Here I look among 12 crystals that contain aluminium for one with a volume per atom of 22.265 Å³ within 0.600 Å³, calculating each candidate in turn with vdW-DF-C09 in SIESTA 5.4.2.

For every candidate the mean atomic mass is known beforehand:

| candidate | structure | mean atomic mass (u) |
|---|---|---|
| CaAlCuSb2 | P3m1 | 74.8 |
| AlP | zinc blende | 29.0 |
| AlIn3As4 | P-43m | 83.9 |
| SrAl2Si2 | P-3m1 | 39.6 |
| Ba3Al2Sn2 | Immm | 100.5 |
| AlGa2SbAs2 | P3m1 | 73.0 |
| AlB2 | P6/mmm | 16.2 |
| Al8CoNiRh2Ru4 | Cmmm | 59.0 |
| TiAlRu6 | Pmm2 | 85.2 |
| Al3InAs4 | P-43m | 61.9 |
| AlCuSe2 | I-42d | 62.1 |
| AlGaIn2As4 | R3m | 78.3 |

Among crystals that contain aluminium, a higher mean atomic mass has mostly gone with a larger volume per atom in earlier results, and this guides my choice.

1. I start with AlGa2SbAs2, whose volume per atom comes out as 25.515 Å³.
2. The result is above the target. Next I try AlCuSe2, whose mean atomic mass is lower (62.1 u), and obtain 21.970 Å³.

This crystal meets the requirement, and the search ends.